This search asks which biaxial strain in the (10-10) plane gives IrRu (WC type) a volume per atom of 14.24 Å³, with a tolerance of 0.02 Å³. The answer comes from a series of calculations with PBE in VASP. Only -1, -0.5, 0, +0.5 and +1 % are available as settings for the runs, and any answer must be chosen from among them.

Our first calculation, at 0 %, yields 14.13 Å³. Since the result so far is too low and since stretching a crystal usually gives it more volume, the sensible next step is +1 %. Running it gives 14.33 Å³. The last two runs define a straight line that crosses the target at around +0.55 %. At +0.5 %, the closest setting to that, the result is 14.23 Å³. This is close enough to 14.24 Å³ to count as a match, so no further runs are needed. In total we made three runs.

Before moving on, let us collect the runs we have just described in one table, keeping the order in which they were done.

```json
[
  {"strain (%)": 0, "volume per atom (Å³)": 14.13},
  {"strain (%)": 1, "volume per atom (Å³)": 14.33},
  {"strain (%)": 0.5, "volume per atom (Å³)": 14.23}
]
```